You wanted to know which of the 10 crystals of space group C2/m has a density of states near the Fermi level of 0.489 states/eV per atom, within 0.020 states/eV per atom. Since the density of states near the Fermi level has to be calculated for one candidate at a time, I ran them one after another with SCAN in VASP. For the structures, I took the ones previously relaxed with PBE.

The table below lists the mean atomic mass of each candidate, which was already known.

| candidate | mean atomic mass (u) |
|---|---|
| W2MoSi6 | 70 |
| CoRu | 80 |
| TaNbAl6 | 54 |
| Nb4SiCN2 | 55 |
| Sc5PN4 | 31 |
| ScBP2 | 29 |
| Si4Ge3 | 47 |
| FeCo2Te4 | 98 |
| In2Sn5 | 118 |
| Ta3Nb2C5 | 79 |

The choice was guided by earlier results for crystals of space group C2/m, where those with a higher mean atomic mass mostly also have a higher density of states near the Fermi level. I started with TaNbAl6, whose density of states near the Fermi level came out at 0.115 states/eV per atom. That is too low, so next I took a crystal with a higher mean atomic mass: FeCo2Te4, whose mean atomic mass is 98 u. It gave 0.393 states/eV per atom. From a straight line through the last two results I estimated a mean atomic mass of about 113 u, and In2Sn5, at 118 u, was the closest one still untried. Its result was 0.481 states/eV per atom. This is therefore the crystal the search was meant to find, reached after three runs.